**Searching among films that contain bismuth for a chosen work function**

Suppose we need a crystal with a work function of 2.721 eV, within 0.020 eV, from a set of 12 films that contain bismuth. Calculations with PBEsol in GPAW are done for one candidate after another. The table below lists the mean nearest-neighbour distance of each candidate, taken from earlier calculations.

| candidate | crystal structure | film | mean nearest-neighbour distance (Å) |
|---|---|---|---|
| Au3Sn2Bi(110) | – | 15 Å, Bi at the surface | 2.994 |
| PbBi(110) | P4/mmm | 7.3 Å | 3.368 |
| SnBi(0001) | – | 8 Å, Sn at the surface | 2.954 |
| In3Bi2Sb(100) | – | 8 Å, Bi at the surface | 3.063 |
| Sr4BiSb(100) | I4mm | 7.5 Å | 3.374 |
| GeBiTe2(11-20) | R-3m | 6.2 Å | 2.961 |
| Bi2SO2(100) | I4/mmm | 5.7 Å | 2.360 |
| InBi(100) | P4/nmm | 12.2 Å | 3.099 |
| PtBi2(001) | Pa-3 | 6.7 Å | 2.684 |
| Cu2SnBi(10-10) | – | 7 Å, Bi at the surface | 2.547 |
| InAu2Bi(11-20) | P-6m2 | 8.8 Å | 2.816 |
| AlGa2Bi3(100) | I-4m2 | 6.7 Å | 2.739 |

Earlier results help here. Among films that contain bismuth, those whose mean nearest-neighbour distance is larger mostly have a work function that is smaller, and this guides the choice. For InAu2Bi(11-20), the first candidate, the result is 4.314 eV. Being above the target, this points to a larger mean nearest-neighbour distance, so we try Sr4BiSb(100) at 3.374 Å. It yields 2.712 eV. This crystal is the one we were looking for, found after two runs.